Target: a strain normal to the plane of 0.40 % for SiGe2SnO8 (P2/m), within 0.09 %. Setting varied: biaxial strain in the (001) plane. Each run is calculated with rigid-ion Morse in LAMMPS 22 Jul 2025. The set of permitted settings is limited to -1, -0.5, +0.5 and +1 %.

The first run, at +0.5 %, gives -0.45 %. The result is too low, and because a crystal that is stretched in a plane usually gets thinner across it, the search moves to -1 %. This run gives 0.90 %. The linear estimate from the last two runs is about -0.44 %. The run at -0.5 %, the closest available setting, gives 0.46 %. With this result inside the tolerance, the workflow finishes after three runs.

The complete sequence of runs, as performed, is given in the table that follows.

```
strain (%)	normal strain (%)
0.5	-0.45
-1	0.90
-0.5	0.46
```